**The biaxial strain in the (001) plane at which Ga2O3 (C2/m) reaches a target band gap**

We look for the biaxial strain in the (001) plane at which the band gap of Ga2O3 (C2/m) reaches 2.048 eV within 0.020 eV, and answer this with PBE calculations in Quantum ESPRESSO 7.5. Only the settings -2, -1, 0, +1 and +2 % are open to calculation.

We start at 0 % and obtain 2.006 eV.

Since the result is too low and one run does not fix the direction, a second run follows at -1 %. It gives 2.100 eV. The search ends without a match. Between -1 % and 0 % the results pass 2.048 eV, but neither is close enough. The best of them is 0 %, which gives 2.006 eV. Interpolating linearly between the two results gives roughly -0.4 % for the target.